### Tuning the volume per atom of ZrTiSi4 (F222) by biaxial strain in the (001) plane

We search for the biaxial strain in the (001) plane that brings the volume per atom of ZrTiSi4 (F222) to 15.48 Å³. The tolerance is 0.03 Å³. All runs use PET-OMAD-S in UPET 0.3.1. We can run at 0, +0.8, +1.6 and +2.4 %. No other settings are possible.

The first run, at 0 %, gives 15.08 Å³. The current value is too low. The next setting follows from physics, because stretching a crystal usually gives it more volume. We choose +1.6 %. It yields 15.48 Å³. This is close enough to the target of 15.48 Å³. The search is complete.